### Screening crystals of space group P-4m2 for a chosen band gap

The search covers 15 crystals of space group P-4m2, looking for a band gap of 2.58 eV within 0.10 eV. I calculated the band gap for one candidate at a time, with r2SCAN in the unnamed code.

The mean atomic mass of every candidate was known beforehand. Here it is:

```
candidate     mean atomic mass (u)
Zn2TeS                       72.60
Si2GeSn                      61.88
Sc2Fe3Ru3C2                  58.47
MgZnO2                       30.42
AlGaIn2Sb4                  101.67
ZrTiS4                       44.56
Be2TeSe                      56.15
Cd2SeO                       79.95
ScAlN2                       24.99
ScGaN2                       35.67
CsRb3Pt2Cl12                 66.94
Al7GaAs8                     53.62
Y2Pt2GeSn                   126.55
Ga4P3N                       48.23
ScInN2                       46.95
```

For crystals of space group P-4m2, earlier results suggest a trend: the mean atomic mass and the band gap tend to move in opposite directions, so those with a higher mean atomic mass mostly have a smaller band gap. This guides which one to pick.

1. I started with Sc2Fe3Ru3C2, which gives 0.00 eV.
2. Since the value falls short, the next candidate is ScAlN2, whose mean atomic mass of 24.99 u is lower. The result is 2.55 eV.

That is close enough to 2.58 eV, so the search stops with this crystal.